Question: which of the 13 crystals that contain tin has a formation energy of -0.732 eV/atom, within 0.070 eV/atom? I calculate the formation energy with PBE in VASP 6.6.1, one candidate at a time.

For each candidate the volume per atom is already known from earlier calculations, as follows.

```
candidate,structure,volume per atom (Å³)
ZrHf2SnO8,Pmm2,11.52
Si2GeSnO8,P-1,9.50
Mg2SiSnN4,Pc,12.50
AgSnTeSe,R3m,25.87
K2Sn2SbP,P3m1,34.09
DyMn6Sn6,P6/mmm,17.78
Sr3Ni2Au6Sn3,C2/m,22.60
SnSiO4,Pmmm,10.43
Na2SnPbO4,P-6m2,16.65
PrMnSn4,P2/m,25.81
VSnO4,Pnc2,11.24
CaZrCu2Sn2,R3m,21.80
Sn3SeS2,P-3m1,25.92
```

Earlier results for crystals that contain tin show that those with a larger volume per atom mostly have a higher formation energy. I use this to choose the next candidate.

1. The first crystal I calculate is Si2GeSnO8, with a formation energy of -2.046 eV/atom.
2. Too low. I switch to a larger volume per atom, choosing CaZrCu2Sn2 at 21.80 Å³: -0.405 eV/atom.
3. Drawing a straight line through the last two points, I expect the target near a volume per atom of 19.35 Å³. I take DyMn6Sn6 (17.78 Å³) and get -0.122 eV/atom.
4. For DyMn6Sn6 the value went the wrong way despite its volume per atom, so the rule of thumb does not hold every time. The search continues. Since the value is too high, I pick Mg2SiSnN4, whose volume per atom is smaller at 12.50 Å³. Result: -0.720 eV/atom.

That is the one. I stop here.